# Searching crystals of three elements for the desired minimum direct gap

Among 15 crystals of three elements, the one with a minimum direct gap of 3.74 eV, within 0.10 eV, was sought by calculating one candidate after another with r2SCAN+D3(BJ) in GPAW. The calculations start from structures that had already been relaxed with r2SCAN. Each candidate's mean atomic mass, available before the search, appears in the table below.

\begin{tabular}{lrr}
\hline
candidate & structure & mean atomic mass (u) \\
\hline
BAsO4 & I-4 & 24.95 \\
Al2SbAs & P3m1 & 62.66 \\
KBrF4 & I4/mcm & 32.50 \\
B5As2P3 & C2 & 29.68 \\
Ga6AsP5 & Cm & 54.01 \\
Ga5InAs6 & P3m1 & 76.08 \\
GaCuSe2 & I-42d & 72.80 \\
NaSbO3 & Pnma & 38.55 \\
Na6ZnS4 & P6\_3mc & 30.14 \\
K6ZnS4 & P6\_3mc & 38.93 \\
Zn3HgTe4 & P3m1 & 113.39 \\
Na2HgI4 & I-4 & 107.74 \\
SrAl2As2 & P6\_3/mmc & 58.29 \\
AlGa2Sb3 & P3m1 & 88.62 \\
AlGa5N6 & R3 & 38.30 \\
\hline
\end{tabular}

The choice of candidates was guided by a trend seen earlier for crystals of three elements: where the mean atomic mass is higher, the minimum direct gap is mostly smaller.

Starting with Ga6AsP5, the calculation yields 1.87 eV. Being too low, the result leads to BAsO4, a candidate with a lower mean atomic mass of 24.95 u. Its calculation gives 5.95 eV. From a straight line through the last two results, the target should lie at a mean atomic mass of about 40.69 u. Among the remaining crystals, K6ZnS4, at 38.93 u, is closest and gives 2.39 eV. The two most recent results, joined by a straight line, point to a mean atomic mass near 33.63 u, and KBrF4, with 32.50 u the closest of those left, gives 3.80 eV. This crystal meets the target within the tolerance and ends the search.